# A search among crystals that contain tantalum for a given maximum zone-centre phonon frequency without LO shift

Among 11 crystals that contain tantalum, the target is a maximum zone-centre phonon frequency without LO shift of 195.4 cm⁻¹ to within 20.0 cm⁻¹. Calculations use PBEsol in VASP and treat one candidate at a time.

For each candidate, the volume per atom is known from earlier calculations:

```
candidate     structure  volume per atom (Å³)
K2TaSbO6          Fm-3m                  12.6
Ta3In            P4/mmm                  18.4
K2TaBiO6          Fm-3m                  13.6
NaTaO3              R-3                  12.9
Ta3Cu2            P-3m1                  16.3
ScTaPb2O6          Amm2                  13.6
Ta2Ni      antifluorite                  16.9
Hf3TaC4          P4/mmm                  11.9
TaAl2Rh          P4/mmm                  15.0
TaVC2            P4/mmm                  10.0
K2TaBiO6           Amm2                  13.7
```

For crystals that contain tantalum, earlier results indicate that the maximum zone-centre phonon frequency without LO shift is mostly lower where the volume per atom is larger. The choice of candidates follows this trend.

Candidate 1, K2TaSbO6, yields 876.6 cm⁻¹. That is too high, so a crystal with a larger volume per atom comes next: Ta2Ni, with a volume per atom of 16.9 Å³. It gives 206.7 cm⁻¹. This crystal fits the requirement within the tolerance, which completes the search after two runs.